At what share of S replaced by Te does the mean nearest-neighbour distance of NbAg3S4 (P-43m) reach 2.413 Å, within 0.007 Å? Calculations with r2SCAN in VASP 6.6.1 answer this question. The settings open to calculation are 0, 25, 50 and 75 %.

The first run, at 50 %, gives 2.502 Å.
The first result is too high. A second run at 0 % is needed to see the trend, and it gives 2.412 Å.
This value is close enough to the target of 2.413 Å. No further run is needed.
Interpolation puts the setting for exactly 2.413 Å at about 0.6 %.